# Crystals that contain lead: selection by volume per atom

The aim is to find which of 9 crystals that contain lead has a volume per atom of 14.9 Å³, within 0.8 Å³. The volume per atom is calculated with PBE in the unnamed code, one candidate at a time.

The table lists each candidate together with its mean atomic mass, which is already known.

| candidate | structure | mean atomic mass (u) |
|---|---|---|
| GeSnPb6 | P-42m | 179.32 |
| CaZr2PbO6 | P4/mmm | 52.57 |
| Sn3Pb3Te5S | Pmmm | 137.32 |
| Ba4Zr2HfPbO12 | I4/mmm | 65.47 |
| Pb4Te2SeS | P2/m | 149.38 |
| SnPb2TeS2 | I4mm | 120.80 |
| Si9Pb | R3m | 46.00 |
| SrRu2PbO6 | I-42m | 59.30 |
| PbTiO3 | R3m | 60.61 |

In earlier results for crystals that contain lead, those with a higher mean atomic mass mostly had a larger volume per atom. The search relies on this trend when choosing candidates.

The first calculation is made for PbTiO3 and yields 12.9 Å³. Because the last result is too low, the search moves to a crystal with a higher mean atomic mass, namely SnPb2TeS2 (120.80 u). The result is 30.8 Å³. A straight line through the last two results places the target at a mean atomic mass of about 67.34 u. Of the remaining candidates, Ba4Zr2HfPbO12 comes nearest, with 65.47 u, and it gives 15.3 Å³. That result is within the tolerance, so this is the crystal that was sought.